# A target defect formation energy sought across point defects in crystals that contain tin

The question considered is which of 14 point defects in crystals that contain tin reaches a defect formation energy of 1.051 eV, with a tolerance of 0.200 eV. The defect formation energy is computed candidate by candidate, with LDA in VASP. The outward shift of the neighbours of each candidate is known from earlier calculations and is listed below.

| candidate | crystal structure | defect | mean outward shift of neighbours (Å) |
|---|---|---|---|
| ZrSnTe | P4/nmm | Sn vacancy, cell of 23 atoms | -0.1 |
| Mn2MoSnO7 | Cm | O vacancy (site 1 of 5), cell of 32 atoms | -0.2 |
| Mg2SiSnN4 | I-4 | Mg vacancy (site 2 of 2), cell of 31 atoms | 0.2 |
| Cs2SnCl6 | Fm-3m | Cl vacancy, cell of 35 atoms | 0.1 |
| SiSn | P3m1 | Sn vacancy (next to 4 Sn), cell of 23 atoms | -0.6 |
| SiGeSn2O8 | Cmm2 | O vacancy (site 3 of 4), cell of 23 atoms | -0.1 |
| CuSn | NiAs type | Sn vacancy, cell of 31 atoms | 0.0 |
| GeSnO4 | Cmmm | Ge vacancy, cell of 23 atoms | 0.1 |
| SnSiO4 | P-42_1m | O vacancy (3-fold site), cell of 23 atoms | 0.0 |
| Mg2Sn | antifluorite | Sn vacancy, cell of 23 atoms | -0.1 |
| MgSn2O4 | Imma | Mg vacancy, cell of 27 atoms | 0.3 |
| Be2SiSnN4 | I-4 | N vacancy, cell of 31 atoms | 0.1 |
| ZrSnS4 | Imma | S-on-Sn antisite, cell of 24 atoms | -0.1 |
| HfPdSn | half-Heusler | Sn vacancy, cell of 23 atoms | 0.0 |

For point defects in crystals that contain tin, earlier results indicate that outward shift of the neighbours and defect formation energy mostly rise together. Candidates with a larger outward shift of the neighbours are therefore expected to have a higher defect formation energy. The search starts with the Sn vacancy in HfPdSn, which gives 4.500 eV. The value is above the target. Next comes a crystal with a smaller outward shift of the neighbours: the O vacancy in Mn2MoSnO7, at -0.2 Å. Its result is 3.025 eV. The straight line through the two most recent results reaches the target at an outward shift of the neighbours of about -0.5 Å. The Sn vacancy in SiSn, whose outward shift of the neighbours of -0.6 Å is nearest, yields 1.002 eV. This value lies within the tolerance, which identifies the crystal sought. The search stops after three runs.